At which share of Ca replaced by Ba does the lattice parameter a of CaS (rock salt) equal 6.037 Å, within 0.040 Å? PET-OMAD-S calculations in UPET are used to answer this. Runs are available at 0, 25, 50, 75 and 100 % and at no intermediate or further settings.

A first run at 0 % results in 5.633 Å.

With the first run at the edge of the range giving too low a value, the search could only move in one direction. 25 % was therefore used next and gave 5.873 Å.

A linear estimate from the last two results gives about 42 %. The closest setting that can be used is 50 %, and it gives 6.057 Å.

This meets the target within the tolerance. The search stops here, with three runs made in total.